**Selecting from crystals of space group P-62m by density**

Of 10 crystals of space group P-62m, which reaches a density of 7.15 g/cm³ (tolerance 0.20 g/cm³)? Each candidate is calculated in turn with PBE in the unnamed plane-wave code. Each candidate's mean atomic mass is already available:

\begin{tabular}{lr}
\hline
candidate & mean atomic mass (u) \\
\hline
Cd3S5 & 62.19 \\
Zr2Ta3O2 & 108.19 \\
HfC5 & 39.76 \\
Be7Te & 23.84 \\
Ti3NO2 & 31.60 \\
SnTe3 & 125.38 \\
NaCl & 29.22 \\
Bi2Te5 & 150.85 \\
Co2Si & 48.65 \\
PdGe3 & 81.08 \\
\hline
\end{tabular}

For crystals of space group P-62m, mean atomic mass and density have mostly risen together in earlier results: a higher mean atomic mass, a higher density. Candidates are picked accordingly.

For Be7Te, calculated first, the result is 3.17 g/cm³. A higher mean atomic mass should raise the result. Candidate Zr2Ta3O2 (108.19 u) gives 7.80 g/cm³. Since the value is above the target, PdGe3 follows, with its lower mean atomic mass of 81.08 u. It gives 7.28 g/cm³. The target was 7.15 g/cm³, and this crystal meets it. Search stopped after three runs.